**Crystals of space group R3m: screening by minimum direct gap**

Candidates are 10 crystals of space group R3m. Want minimum direct gap at 2.15 eV, within 0.10 eV. PBE0 in VASP 6.6.1, one at a time. Structures were relaxed beforehand with a different method, r2SCAN. Known mean atomic mass for each candidate:

```
candidate   mean atomic mass (u)
AlGa3InSb5                  96.0
GaInSb2                    107.0
ScGe3H3O6                   27.8
HfSiC2                      57.6
Zn4CdS5                     53.4
InAlSb2                     96.3
GaInP2                      61.6
CuSiAsS                     49.7
AlGaPN                      35.4
ZrSiC2                      35.8
```

We pick using a trend seen before in crystals of space group R3m. Those with a higher mean atomic mass mostly have a smaller minimum direct gap. The trend is not assumed beyond crystals of space group R3m.

Began with AlGa3InSb5, which gives 1.13 eV.

This is below the target, so a crystal with a lower mean atomic mass is next: GaInP2, with 61.6 u. It gives 2.21 eV.

So this crystal meets the target of 2.15 eV. Search finished after two runs.